At what biaxial strain in the (001) plane does the strain normal to the plane of Sr2HfTiO6 (P4/mmm) reach 0.45 %, to within 0.10 %? We answer this with calculations using PBEsol in VASP 6.6.1. The choice is restricted to -2, -1, +1 and +2 %, since these are the only settings at which a run can be made.

At -2 %, the starting point, the result is 1.05 %. So far the value is too high. Physics gives a clear hint here: a crystal that is stretched in a plane usually gets thinner across it. Following that hint, we move to +1 % and obtain -0.48 %. By a straight-line estimate from the two latest runs, we need about -0.8 %. The closest setting is -1 %, which gives 0.51 %. This result lies within the tolerance, which completes the search.

The table below lists all runs described above, in the order in which they were carried out.

```
strain (%)  normal strain (%)
-2                       1.05
1                       -0.48
-1                       0.51
```